# Search among crystals that contain aluminium for a given effective hole mass

Goal: find one of 11 crystals that contain aluminium with an effective hole mass of 3.914 mₑ, within 0.100 mₑ. Candidates are calculated one by one with PBEsol in ABINIT. Earlier calculations provide the band gap for all candidates, as listed here.

\begin{tabular}{lr}
\hline
candidate & band gap (eV) \\
\hline
AlGaInP3 (Cm) & 1.42 \\
VAlS4 (I-4) & 0.64 \\
ScAlN2 (P-4m2) & 2.07 \\
BaZrAl2O6 (P4/mmm) & 1.70 \\
LuAl2GaO6 (R3) & 3.91 \\
GaAlN2 (Pmc2\_1) & 2.98 \\
AlGaIn2S6 (P-6m2) & 0.33 \\
AlPO4 (I-4) & 5.70 \\
ScAl2InN4 (R3m) & 1.54 \\
AlGaPN (Pmc2\_1) & 0.69 \\
Zn2Al3InO8 (R-3m) & 2.82 \\
\hline
\end{tabular}

In earlier results for crystals that contain aluminium, the band gap and the effective hole mass mostly rise together. A larger band gap points to a larger effective hole mass. This guides the search.

Candidate 1 is Zn2Al3InO8, with a result of 1.784 mₑ.

The result is below the target. Next is AlPO4, whose band gap is larger, at 5.70 eV. It gives 3.918 mₑ.

This is the crystal the search looked for.